# Searching over the biaxial strain in the (100) plane for a wanted density of Fe2PdPt (P4/mmm)

The task is to find the biaxial strain in the (100) plane at which Fe2PdPt (P4/mmm) has a density of 12.87 g/cm³. A deviation of 0.02 g/cm³ is allowed. Each run uses optB86b-vdW in VASP. Settings in between cannot be run. The allowed settings are -3, -2, -1 and 0 %.

At -3 %, the first run gives 13.00 g/cm³. The result so far is too high. We know that stretching a crystal usually lowers its density. So the next run uses -2 %. It gives 12.88 g/cm³. The tolerance is met. The search took two runs in total.